The biaxial strain in the (0001) plane is sought at which the minimum direct gap of AlBN2 (R3m) comes to 5.380 eV (tolerance 0.004 eV). Method: HSE06@PBE in GPAW. Each structure was first relaxed with PBEsol. The available settings are -1.6, -0.8, 0, +0.8 and +1.6 %, and no others.

The first run, at 0 %, gives 5.362 eV. Too low, and one run shows no direction, so a second run follows at -0.8 %: 5.329 eV. Drawing a straight line through the last two results gives roughly +0.44 %. The closest setting, +0.8 %, yields 5.380 eV. This lies within the tolerance. Done after three runs.